Screening of crystals of two elements by Drude plasma energy

A crystal with a Drude plasma energy of 6.95 eV (tolerance 0.10 eV) is sought among 12 crystals of two elements. Each candidate is calculated in turn, using PBE in FLEUR. Prior to these calculations, all structures had been relaxed with PBEsol.

Earlier calculations give the Fermi velocity of all candidates. They are collected in the following table.

| candidate | mean Fermi velocity (×10⁵ m/s) |
|---|---|
| YSe (rock salt) | 8.5 |
| TaMo (CsCl type) | 8.1 |
| NiI (rock salt) | 6.2 |
| AgAu (P4/mmm) | 12.1 |
| NbC (rock salt) | 8.2 |
| GaAg (WC type) | 11.7 |
| GaNi (CsCl type) | 7.3 |
| ZnAu (CsCl type) | 14.6 |
| VRu (CsCl type) | 3.1 |
| MoP (WC type) | 6.3 |
| AuPt (P4/mmm) | 5.2 |
| TiH2 (fluorite) | 1.9 |

Among crystals of two elements, earlier results indicate that a higher Fermi velocity mostly goes with a higher Drude plasma energy. The choice of candidates was guided by this.

1. VRu is calculated first: 6.07 eV.
2. To raise the value, AuPt is calculated (Fermi velocity 5.2 ×10⁵ m/s, higher): 6.98 eV.

This crystal is the one sought, and the search ends here.